**Finding the pressure at which Sr2TiSnO6 (Fm-3m) reaches a target lattice parameter a**

Exercise: at which pressure does the lattice parameter a of Sr2TiSnO6 (Fm-3m) reach 8.0193 Å, within 0.0050 Å? Calculations with PBE in Quantum ESPRESSO 7.5 answer this. The search is restricted to 0, 1.5, 3, 4.5 and 6 GPa, since no other settings can be run.

Run 1, at 3 GPa, gives 7.9977 Å. So far the result is too low, and pressure usually shortens the lattice parameters. This points to 0 GPa, which gives 8.0470 Å. By a straight line through the last two runs, the target lies at about 1.7 GPa. Running 1.5 GPa, the closest available, yields 8.0217 Å. This matches 8.0193 Å within the tolerance, which ends the search.